**Searching crystals of space group P4/m for a wanted mean nearest-neighbour distance**

We are looking for a crystal among 11 crystals of space group P4/m whose mean nearest-neighbour distance is 2.638 Å to within 0.040 Å. The mean nearest-neighbour distance is calculated for one candidate after another, using PET-OMat-S in UPET. The table below gives the known mean atomic mass of each candidate.

| candidate | mean atomic mass (u) |
|---|---|
| Sr2TiSnO6 | 43.8 |
| Ta2Al3 | 88.6 |
| Ta2Ga3 | 114.2 |
| Li2NbBiSe6 | 79.0 |
| MgHf11Si8 | 110.6 |
| Ta2In3 | 141.3 |
| Al5Rh4Ir | 73.9 |
| CaTiB4C4 | 17.9 |
| Al5CoRh4 | 60.5 |
| Li2TaPO6 | 32.2 |
| Cs2GeSnI6 | 121.9 |

A useful guide here comes from earlier results for crystals of space group P4/m. In these, a higher mean atomic mass is mostly found together with a larger mean nearest-neighbour distance, and we chose candidates accordingly.

First we calculate Ta2In3, which gives 2.914 Å.

That lies above the target, so we move to Ta2Ga3, which has a lower mean atomic mass of 114.2 u. The calculation gives 2.670 Å.

So this is the crystal that was sought, and the search ends at this point.